# Which of the crystals that contain lithium has the wanted formation energy

This search covers 9 crystals that contain lithium. The target is a formation energy of -0.738 eV/atom, within 0.090 eV/atom, and each candidate gets its own PBEsol run in Quantum ESPRESSO.

Earlier calculations give the volume per atom of each candidate. They are listed below.

| candidate | structure | volume per atom (Å³) |
|---|---|---|
| LiVFeO4 | Cmcm | 10.505 |
| Li2MgTl | Heusler | 18.466 |
| Li2TaNbO6 | Pmm2 | 12.285 |
| Li3VO4 | I-42m | 10.452 |
| Li5ZrAs2N | P4/mmm | 14.900 |
| Li2TaNb3In2N8 | C222 | 10.582 |
| LiAgSi2B2 | P-3m1 | 13.116 |
| LiYTe2 | R-3m | 27.431 |
| Li2HfMoO4 | P-6m2 | 9.623 |

Among crystals that contain lithium, volume per atom and formation energy mostly rise together: a larger volume per atom tends to mean a higher formation energy. This guides our choice. First candidate: Li2MgTl, with -0.227 eV/atom. The value is above the target. We move to a smaller volume per atom and try Li5ZrAs2N (14.900 Å³), which gives -0.793 eV/atom. This crystal is the one we were looking for.